Using Elk with PBEsol, we calculate the minimum direct gap of one candidate at a time until one of the 11 crystals that contain selenium comes within 0.08 eV of 0.35 eV. Before these calculations, the structures had been relaxed with PBE, which is not the method used for the values here. For every candidate we already know the mean atomic mass, as the following table shows.

| candidate | structure | mean atomic mass (u) |
|---|---|---|
| ScSnSe2I | I-4m2 | 89.7 |
| Y2SeO2 | P-3m1 | 57.8 |
| Mg3CdSe4 | P-43m | 62.7 |
| Zn3CdSe2S2 | P3m1 | 66.3 |
| MgSe | wurtzite | 51.6 |
| Zn2SeS | P-4m2 | 60.4 |
| GeSe | R3m | 75.8 |
| Mg2SeS | P3m1 | 39.9 |
| Pb3Se2S | Immm | 135.3 |
| Pb4Se3S | Pm-3m | 137.2 |
| CdSe | zinc blende | 95.7 |

Earlier results for crystals that contain selenium show that those with a higher mean atomic mass mostly have a smaller minimum direct gap. We use this to guide the choice.

We begin with Pb4Se3S, which gives 0.24 eV. That is too low, so we turn to a crystal with a lower mean atomic mass: Pb3Se2S, with 135.3 u. It gives 0.35 eV. That is within the tolerance, so this crystal is the one we wanted.